# Screening crystals of four elements for a target mean nearest-neighbour distance

To find which of 13 crystals of four elements has a mean nearest-neighbour distance of 2.0061 Å within 0.0400 Å, I calculated the mean nearest-neighbour distance for one candidate at a time with PBE in VASP 6.6.1.

For each candidate the mean atomic mass is already available:

```
candidate             mean atomic mass (u)
Zn2CdAsP (P4mm)                      69.81
InCd3As2P (P-6m2)                    90.41
Gd8SeS3O8 (P-3m1)                    78.06
Mg2Cd2HgS5 (P3m1)                    63.43
Sr2HfNbO6 (P4/mmm)                   54.26
Ga2Fe3Co3C (P4mm)                    55.09
TiBeCdPb2 (P4/nmm)                  116.74
InCd2Ag4Sn (R-3m)                   111.23
Na2ScTa2O8 (P4/mmm)                  44.68
CsLiWO4 (I-4)                        55.38
SnPb3Te2Se2 (I4/mmm)                144.18
ScNb2AlO8 (Cm)                       32.15
Cd6TeSe2S3 (P4/mmm)                  88.02
```

For crystals of four elements, previous results suggest that the mean atomic mass and the mean nearest-neighbour distance tend to rise together. So a candidate with a higher mean atomic mass is likely to have a larger mean nearest-neighbour distance as well.

Starting with TiBeCdPb2, the result is 2.7085 Å. The result is above the target, so I moved to a crystal with a lower mean atomic mass, namely CsLiWO4 (55.38 u). That gives 2.0233 Å. The answer is CsLiWO4, with 2.0233 Å, found after two runs.